This study searches for the pressure that brings the volume per atom of Co4Si3Ge (R3) to 11.33 Å³, to within 0.01 Å³, using GFN1-xTB calculations in tblite. Runs can be performed at 0, 1.5, 3 and 4.5 GPa, and at no settings in between.

The search begins at 1.5 GPa, with a result of 11.50 Å³.

At this point the result is too high. It is known that pressure lowers the volume per atom. This points the search toward 4.5 GPa, where the value is 11.34 Å³. The value is close enough to the target, and the search ends after two runs.